At which biaxial strain in the (001) plane does Si2GeSnO8 (Cmm2) have a minimum direct gap of 3.397 eV? Tolerance 0.020 eV. Runs use r2SCAN in VASP 6.6.1. The available settings are -3, -2, -1 and 0 %. Nothing in between can be run.

Run 1, at 0 %, gives 3.293 eV. The value from the first run was too low. That run was already at an end of the available settings. So the search moves to the one side left. Next is -2 %, with 3.527 eV.

From a straight line through the last two results: about -0.9 %. Nearest setting, -1 %, gives 3.406 eV. The result is within the tolerance. The search is finished after three runs.